Using VASP and PBEsol, we sought the share of Te replaced by S at which the density of Hg4Te3Se (Pmm2) comes to 7.919 g/cm³, with a tolerance of 0.006 g/cm³. Runs are available only at 0, 33.3, 66.7 and 100 %.

First result: 7.697 g/cm³, at 100 %. With the first run at an extreme setting and its value too low, the search can only continue to one side. 66.7 % gives 7.811 g/cm³. A straight line through the last two runs reaches the target near 35 %. The nearest available setting, 33.3 %, gives 7.902 g/cm³. The last step went the right way but not far enough, so the next run is at 0 %. It gives 7.917 g/cm³. The target, 7.919 g/cm³, is met within tolerance, and the search ends.